The aim here is a mean nearest-neighbour distance of 1.730 Å for HfSiO4 (I4_1/amd), accurate to 0.001 Å, and the setting to vary is the pressure. All runs use PBE in GPAW. We should keep in mind that runs can only be made at the following settings: 0, 3, 6 and 12 GPa.

Starting at 12 GPa, we find 1.705 Å. The value so far is too low. Since pressure usually brings the atoms closer together, the next setting should lie on the side this indicates, and so we take 6 GPa, which gives 1.717 Å. Treating the last two runs as lying on a straight line, the target falls at about -0.5 GPa. At 0 GPa, the nearest available setting, we find 1.730 Å. That meets the tolerance, and we can stop after three runs.